Sought: the pressure at which Nb2AsNO (P2/m) has a density of 5.57 g/cm³, within 0.02 g/cm³. Calculated with PBEsol in VASP 6.6.1. The available settings are limited to 0, 2, 4 and 6 GPa.

Starting at 0 GPa gives 5.36 g/cm³. The current value is too low. It is known that pressure raises the density. The next setting is therefore 4 GPa, giving 5.52 g/cm³.

By a straight line through the last two runs, the target lies near 5.3 GPa. At 6 GPa, the nearest available setting, the result is 5.60 g/cm³. Between the neighbouring settings 4 GPa and 6 GPa the result passes 5.57 g/cm³ without either coming within the tolerance. The nearest result is 5.60 g/cm³, for 6 GPa. A straight line between the two gives the target at about 5.3 GPa.

The table below gives every run in order of execution.

```
pressure (GPa)  density (g/cm³)
0                          5.36
4                          5.52
6                          5.60
```